Finding the biaxial strain in the (0001) plane that gives Zr3NbC4 (R-3m) a chosen mean nearest-neighbour distance

Our goal: tune the biaxial strain in the (0001) plane until the mean nearest-neighbour distance of Zr3NbC4 (R-3m) comes to 2.314 Å, to within 0.001 Å. Each run is a PBE calculation done in VASP 6.6.1. The settings we can run are -0.5, 0, +0.5 and +1 %, and those are the only ones available to us.

A first run at 0 % gives 2.312 Å.

The result is too low. It helps to recall that stretching a crystal usually moves its atoms apart. Following that, we try +0.5 %, which gives 2.318 Å.

The target lies between the results for 0 % and +0.5 %, which are neighbouring settings, but neither result is within the tolerance. The closest is 0 %, with 2.312 Å. A straight line between the two results reaches 2.314 Å at about +0.17 %.